# Finding a target effective electron mass among crystals that contain magnesium

The question is which of 12 crystals that contain magnesium has an effective electron mass of 0.427 mₑ, within 0.010 mₑ. The effective electron mass is calculated for one candidate at a time with GLLB-SC in GPAW. The calculations were done on structures that had previously been relaxed with PBEsol. Values of minimum direct gap, known for each candidate from previous calculations, are summarised in the following table.

| candidate | structure | minimum direct gap (eV) |
|---|---|---|
| Mg2Cd4Te3Se3 | P3m1 | 1.375 |
| MgCd3Se2S2 | Cm | 2.281 |
| Mg2SiSnN4 | I-4 | 4.205 |
| Mg4Hf2SiGeN8 | P1 | 5.084 |
| MgS | P6_3mc | 6.349 |
| Mg3AsH3 | Pm-3m | 4.776 |
| MgSnO3 | R-3 | 5.473 |
| MgF2 | rutile | 12.684 |
| CaMgO2 | R-3m | 8.010 |
| MgZnSnO4 | Imma | 3.761 |
| MgCd2HgTe4 | Cm | 1.497 |
| Mg3H3N | Pm-3m | 6.714 |

For crystals that contain magnesium, earlier results indicate that the effective electron mass is mostly larger when the minimum direct gap is larger. This trend was applied when selecting candidates.

A first calculation for MgS yields 0.306 mₑ. With the result below the target, CaMgO2 is calculated next, as its minimum direct gap of 8.010 eV is larger. This yields 0.431 mₑ. The target of 0.427 mₑ is met within the tolerance, so this crystal is the one that was looked for.